Searching among crystals that contain aluminium for a target band gap on the k-point mesh

Which of 13 crystals that contain aluminium has a band gap on the k-point mesh of 2.1 eV, within 0.1 eV, is settled here by calculating the candidates one after another with PBE+U in VASP. Zero stands for any gap under 0.1 eV.

The mean atomic mass is already known for every candidate and is listed below.

| candidate | mean atomic mass (u) |
|---|---|
| Eu3Al2Co6 (Im-3m) | 78.5 |
| MnAlFeO4 (Pnma) | 28.8 |
| MnAl2Fe2O7 (Cc) | 27.7 |
| V2Al4O9 (Pbam) | 23.6 |
| SrAlFeO4 (C2) | 33.5 |
| GdAl12Pb16 (I-43m) | 130.9 |
| CaAl2Fe2O7 (R-3c) | 26.5 |
| Gd2Al6AuSi4 (R-3m) | 60.4 |
| SrMn2Al2O7 (C2/c) | 30.3 |
| Eu3Al4Pt4 (Cmcm) | 122.2 |
| Eu3Al3Ga2 (P6_3/mmc) | 84.5 |
| PrGdAl4Ir2 (Immm) | 98.8 |
| Mn2Al4O9 (Pbam) | 24.1 |

Among crystals that contain aluminium, a higher mean atomic mass has mostly gone with a smaller band gap on the k-point mesh in earlier results, and the choice of candidates follows this. A first calculation for Gd2Al6AuSi4 yields 0.0 eV. To bring the value up, the next candidate is V2Al4O9, whose mean atomic mass is lower at 23.6 u. The result is 2.1 eV. With this result inside the tolerance, the search among crystals ends after two runs.